### Search among crystals that contain indium for a given minimum direct gap

Which of 9 crystals that contain indium has a minimum direct gap of 1.000 eV, within 0.060 eV? The minimum direct gap is calculated with LDA in VASP, one candidate at a time.

The table below lists the mean nearest-neighbour distance for each candidate, as obtained in earlier calculations.

| candidate | structure | mean nearest-neighbour distance (Å) |
|---|---|---|
| ScInO3 | P3m1 | 2.098 |
| YInCdO4 | R3m | 2.163 |
| Ba2GaInO4F2 | I4/mmm | 2.144 |
| GaInO3 | R-3 | 1.971 |
| InBiSO2 | I4mm | 2.359 |
| ScAlGaInO6 | R3 | 1.949 |
| In2HgTe4 | I-4 | 2.790 |
| ScGaInN3 | C2/m | 2.131 |
| In2O3 | R-3 | 2.106 |

The selection was guided by earlier results for crystals that contain indium, according to which those with a larger mean nearest-neighbour distance mostly have a smaller minimum direct gap.

1. Starting with ScInO3, a minimum direct gap of 2.354 eV is obtained.
2. This is too high, so a crystal with a larger mean nearest-neighbour distance is taken next: InBiSO2, with 2.359 Å. It gives 0.969 eV.

The crystal sought is therefore this one. No further candidates were examined.